This example searches among 9 films with (11-20) faces that contain oxygen. The goal is an electron affinity of 2.740 eV, within 0.100 eV. Each run calculates one candidate with PBEsol in SIESTA. The crystal structures were relaxed beforehand with r2SCAN.

Start with what is known. Earlier calculations give the following band gaps for the candidates.

| candidate | crystal structure | film | band gap (eV) |
|---|---|---|---|
| BaMgC2O6(11-20) | R-3m | 7.5 Å | 3.9 |
| ScInO3(11-20) | P3m1 | 8.4 Å | 2.1 |
| KMgNiIO6(11-20) | P312 | 5.2 Å | 0.1 |
| Al2CO(11-20) | P-6m2 | 8.6 Å | 2.3 |
| MgZnO2(11-20) | R3m | 4.9 Å | 2.2 |
| BaRu2O6(11-20) | P-31m | 5.3 Å | 0.4 |
| MgScGaO4(11-20) | R3m | 6.6 Å | 3.3 |
| NaBiO3(11-20) | R-3 | 5.6 Å | 0.9 |
| LaLuO3(11-20) | P3m1 | 7.5 Å | 3.2 |

Earlier results for films with (11-20) faces that contain oxygen show that those with a larger band gap mostly have a smaller electron affinity. We use this to choose the next candidate.

First we calculate NaBiO3(11-20). This gives 5.348 eV.

The result lies above the target. So we turn to LaLuO3(11-20), which has a larger band gap of 3.2 eV. Its value is 0.878 eV.

The last two results define a straight line. On it, the target falls at a band gap of about 2.2 eV. MgZnO2(11-20) comes closest, with 2.2 eV, and gives 3.126 eV.

By a linear estimate, the target needs a band gap of about 2.4 eV. The nearest crystal left is Al2CO(11-20), with 2.3 eV. Its value is 2.781 eV.

The search ends here, since this crystal is the one we looked for.